**Which of the crystals that contain indium has the wanted band gap**

Goal: among 12 crystals that contain indium, find one whose band gap is 3.879 eV within 0.100 eV. Calculations use PBE in VASP 6.6.1, one crystal at a time. Before the calculations, the structures were relaxed with LDA. Known values of the mean atomic mass for the candidates:

```
candidate    structure  mean atomic mass (u)
AlInO3             R3c                  38.0
GaInPd4          P-6m2                 101.7
Sc2AlInO6           R3                  32.8
GaInN2          Pmn2_1                  53.1
Ba2GaInO4F2     I4/mmm                  56.1
ScAlInN3          C2/m                  38.1
In2AsP            P3m1                  83.9
YInN2             R-3m                  57.9
InAlSb2            R3m                  96.3
ZrHfIn            Ima2                 128.2
InAlSb2           Ima2                  96.3
In2NiCu7Ag2       Pmm2                  79.1
```

We use a trend from earlier results for crystals that contain indium: where the mean atomic mass is higher, the band gap is mostly smaller.

We start with GaInN2, which gives 0.592 eV. The value is below the target. We move to a lower mean atomic mass and try Sc2AlInO6 (32.8 u), which gives 3.818 eV. The result meets the target of 3.879 eV, so this is our crystal.